Calculations with PBE, performed in VASP 6.6.1, are used to locate the biaxial strain in the (0001) plane at which SrTiO3 (P6_3/mmc) has a minimum direct gap of 1.656 eV, within 0.010 eV. Calculations are available only at the following settings: 0, +1.2, +2.4 and +3.6 %.

Starting at 0 % gives a value of 1.792 eV. Since the first run already used an extreme setting and its result came out too high, there was no choice about the direction of the next step. That step was +2.4 %, with a result of 1.662 eV. That is close enough to the target of 1.656 eV, so the search stops after two runs.